Among 10 crystals of three elements, the task is to find one with a band gap of 0.647 eV, within 0.070 eV. Candidates were run with PBEsol in SIESTA, one by one. Be aware that the structures were not relaxed with the same method. The relaxation was done earlier with r2SCAN.

Below are the candidates with their mean atomic mass, a property known in advance.

| candidate | structure | mean atomic mass (u) |
|---|---|---|
| AlGa7As8 | Pm | 70 |
| GeSnO4 | R-3m | 43 |
| LuAgSn | P-62m | 134 |
| Ga2HgS4 | I-4 | 67 |
| Sc4GaN5 | I4/m | 32 |
| Si3GeO8 | P1 | 24 |
| Nb2VN3 | Cm | 46 |
| YRu3B2 | P6/mmm | 69 |
| TaNbP2 | Pc | 84 |
| HfNiGe | half-Heusler | 103 |

Earlier data on crystals of three elements point the way here. Those with a higher mean atomic mass mostly show a smaller band gap.

The search begins with GeSnO4, which gives 1.776 eV. That is too high, so a crystal with a higher mean atomic mass comes next: Ga2HgS4, with a mean atomic mass of 67 u. It gives 1.767 eV. Too high, so we looked for a higher mean atomic mass. The choice is TaNbP2, whose mean atomic mass is 84 u, and the result is 0.000 eV. A straight line through the last two results puts the target at a mean atomic mass of about 78 u. Of the crystals left, AlGa7As8 comes nearest (70 u), and it gives 0.658 eV. That matches the target of 0.647 eV, and the search ends with this crystal.